**Matching a target minimum direct gap among crystals of space group Cm**

Using PBE0@PBE in GPAW 26.7.0, we calculate the minimum direct gap of 13 crystals of space group Cm one after another until one reaches 3.709 eV within 0.060 eV. Before these calculations, the crystal structures are relaxed with r2SCAN. For every candidate, the mean atomic mass is already known and appears in the following table.

```
candidate     mean atomic mass (u)
AlGa4InN6                    42.06
Al4As3P                      45.46
ZrSnPb2Se6                  109.82
Mg2In2CdSiO8                 39.05
AlGa2SbAs2                   73.01
Hf2Si2SO7                    46.43
Si2Sn2SO7                    36.47
Zn2CdHgS4                    71.50
CdSnO3                       55.82
ZnGe2SnN4                    48.17
ZnCd5S6                      68.32
AlGaIn2P4                    56.28
Al4GaAs5                     55.23
```

Earlier results for crystals of space group Cm show that those with a higher mean atomic mass mostly have a smaller minimum direct gap, and this trend guides the choice among the candidates.

The first candidate, Al4GaAs5, gives 3.021 eV. Being below the target, this points to a crystal with a lower mean atomic mass, and AlGa4InN6, at 42.06 u, yields 3.562 eV. The straight line through the last two results meets the target at a mean atomic mass of about 38.48 u, so Mg2In2CdSiO8, with 39.05 u, comes next. It gives 3.742 eV. This crystal therefore matches the target of 3.709 eV, and the search stops after three runs.